### Selecting a crystal with a target Debye temperature from crystals of space group I4/mmm

Among 10 crystals of space group I4/mmm, the aim was to find one with a Debye temperature of 191.48 K within 20.00 K. The Debye temperature was calculated for one candidate at a time with PBEsol in VASP. Previously calculated values of the mean nearest-neighbour distance for the candidates are summarised below.

<table>
<tr><th>candidate</th><th>mean nearest-neighbour distance (Å)</th></tr>
<tr><td>TiTa2W2C5</td><td>2.1430</td></tr>
<tr><td>CaRh2P2</td><td>2.4497</td></tr>
<tr><td>YNi2Si2</td><td>2.4282</td></tr>
<tr><td>Cr2Ga</td><td>2.4378</td></tr>
<tr><td>La2Bi</td><td>3.3234</td></tr>
<tr><td>Li2NiH4</td><td>1.6821</td></tr>
<tr><td>CoNiPt2</td><td>2.6129</td></tr>
<tr><td>K2CdCl4</td><td>2.7033</td></tr>
<tr><td>LaNi2P2</td><td>2.4392</td></tr>
<tr><td>TiV2N3</td><td>2.0175</td></tr>
</table>

Among crystals of space group I4/mmm, earlier results showed that the Debye temperature was mostly lower where the mean nearest-neighbour distance was larger, and candidates were chosen accordingly. The search began with TiV2N3, which gave 847.38 K. Since the value exceeded the target, the next candidate had a larger mean nearest-neighbour distance. This was La2Bi (3.3234 Å), which gave 197.79 K. This value agreed with the target of 191.48 K within the tolerance, and the crystal was taken as the one sought.